We searched for the biaxial strain in the (010) plane that brings the volume per atom of Al3InAs4 (Amm2) to 23.655 Å³ within 0.020 Å³, using PBEsol in VASP. Runs are available only at -1.5, -1, -0.5 and 0 %.

A first calculation at 0 % yields 24.137 Å³. With the value too high and given that stretching a crystal usually gives it more volume, the search continues at -1 %: 23.820 Å³. A straight line through the last two runs reaches the target near -1.52 %. The nearest available setting, -1.5 %, gives 23.667 Å³. The result is within tolerance, which ends the search after three runs.

Every run, listed in the order it was made:

\begin{tabular}{lr}
\hline
strain (\%) & volume per atom (Å³) \\
\hline
0 & 24.137 \\
-1 & 23.820 \\
-1.5 & 23.667 \\
\hline
\end{tabular}